For ZnO (wurtzite), the question is which pressure brings the density to 5.614 g/cm³ within 0.010 g/cm³. Calculations with PBE in CP2K were used to find out. For this part of the report, the only settings that could be modelled were 0, 2.5, 5 and 7.5 GPa.

I started at 0 GPa, which gives 5.419 g/cm³. It is known that pressure raises the density. As the result up to this point was too low, this pointed towards 2.5 GPa, which gave 5.522 g/cm³.

A straight line through the last two runs reaches the target at about 4.7 GPa. The nearest available setting is 5 GPa, which gives 5.620 g/cm³. The result is within the tolerance of the target, so the search finished after three runs.